### Finding a set volume per atom among crystals of space group P3m1

Which of 12 crystals of space group P3m1 has a volume per atom of 20.900 Å³, within 0.500 Å³? Runs with MACE-MPA-0 in MACE 0.3.16 test one candidate at a time. The candidates, with their known mean atomic mass:

```json
[
  {"candidate": "Al2InN3", "mean atomic mass (u)": 35.1},
  {"candidate": "GaB2As2P", "mean atomic mass (u)": 45.4},
  {"candidate": "Ni2Pt2IrSi4", "mean atomic mass (u)": 90.2},
  {"candidate": "TiMnSbAs", "mean atomic mass (u)": 74.9},
  {"candidate": "ZnBeO2", "mean atomic mass (u)": 26.6},
  {"candidate": "GeSnC", "mean atomic mass (u)": 67.8},
  {"candidate": "ZrHfTi2Nb2N6", "mean atomic mass (u)": 52.9},
  {"candidate": "GaAuPd2Sn", "mean atomic mass (u)": 119.6},
  {"candidate": "Pd3Pt2Ge2Sn3", "mean atomic mass (u)": 121.1},
  {"candidate": "Ga2SbAs", "mean atomic mass (u)": 84.0},
  {"candidate": "Fe2Co3Ni", "mean atomic mass (u)": 57.9},
  {"candidate": "Mg2Zn3CdS6", "mean atomic mass (u)": 45.8}
]
```

Among crystals of space group P3m1, a higher mean atomic mass mostly goes with a larger volume per atom, according to earlier results. We use this to choose the next candidate.

Start with GaAuPd2Sn. The run gives 19.090 Å³. Below the target. Next candidate: Pd3Pt2Ge2Sn3, with a higher mean atomic mass of 121.1 u. Result: 20.797 Å³. This is the crystal we were looking for. No further candidate is needed.